The aim was to find the share of B replaced by Al at which the mean nearest-neighbour distance of BN (single layer) reached 1.454 Å, within 0.020 Å. This was answered with PBEsol calculations in GPAW. The set of settings was fixed in advance at 0, 33.3, 66.7 and 100 %, so runs could be made at these values only.

The search began at 100 %, which gave 1.803 Å. With the first run already at the end of the available settings and its result too high, only one side was left to search. The run at 33.3 % followed and gave 1.517 Å.

The right way, but not far enough: a run at 0 %, further along, gave 1.445 Å. That met the target of 1.454 Å within the tolerance, so the search stopped.